A target minimum direct gap among crystals of space group R-3m

Which of 10 crystals of space group R-3m has a minimum direct gap of 2.30 eV, within 0.08 eV? The minimum direct gap is calculated for one candidate at a time, with revPBE in GPAW.

The mean atomic mass of each candidate is already known. It is listed below.

```
candidate  mean atomic mass (u)
MgZnO2                     30.4
InAlN2                     42.5
NaCoO2                     28.5
ScCuF4                     30.7
Pb2TeSe                   155.2
ScInN2                     46.9
InCuO2                     52.6
GaInN2                     53.1
ScAuF4                     53.0
ScAlN2                     25.0
```

Earlier results for crystals of space group R-3m show that those with a higher mean atomic mass mostly have a smaller minimum direct gap. This trend guided the choice of candidates.

The first calculation, for InCuO2, gives 0.59 eV. This lies below the target. A lower mean atomic mass is needed. ScAlN2 has 25.0 u and gives 2.64 eV. By a linear estimate, the target lies at a mean atomic mass of about 29.6 u. The nearest candidate left is MgZnO2 (30.4 u). It gives 2.65 eV. The value for MgZnO2 moved away from the target, against expectation. The mean atomic mass is therefore not the whole story. The search goes on. To bring the value down, the next candidate should have a higher mean atomic mass. The choice is ScInN2, at 46.9 u, which gives 2.29 eV. This crystal is the one sought. The search needed four runs in total.